### A survey of crystals of three elements in pursuit of a target band gap

The task is to find, among 11 crystals of three elements, one whose band gap equals 1.81 eV to within 0.20 eV. Candidates are calculated one after another with PBE, using ABINIT 10.8.3. Previous calculations have established the mean nearest-neighbour distance of all the candidates, which are summarised in the table below.

| candidate | structure | mean nearest-neighbour distance (Å) |
|---|---|---|
| VGaO4 | Cmmm | 1.8921 |
| Hg2SeS | P3m1 | 2.6279 |
| HfSnS4 | Cmmm | 2.5263 |
| Li2HgI4 | P-42m | 2.8032 |
| SrAl2In2 | Imm2 | 2.9047 |
| ScInO3 | R-3c | 2.0735 |
| CaMgSi | Pnma | 2.8604 |
| ZnHgSe2 | P3m1 | 2.5461 |
| ScNiSb | half-Heusler | 2.6499 |
| YScO3 | R3c | 2.1068 |
| Si2GeO6 | C2 | 1.6430 |

In crystals of three elements, as earlier calculations show, a larger mean nearest-neighbour distance mostly coincides with a smaller band gap. The search takes this tendency as its guide. The search starts with Si2GeO6, which gives 4.60 eV. The result exceeds the target, and the search turns to a larger mean nearest-neighbour distance. The choice is YScO3, at 2.1068 Å, which yields 4.59 eV. The last result lies above the target, which points to a crystal with a larger mean nearest-neighbour distance. Li2HgI4, at 2.8032 Å, produces 1.63 eV. This crystal is therefore the one sought, and the search ends here.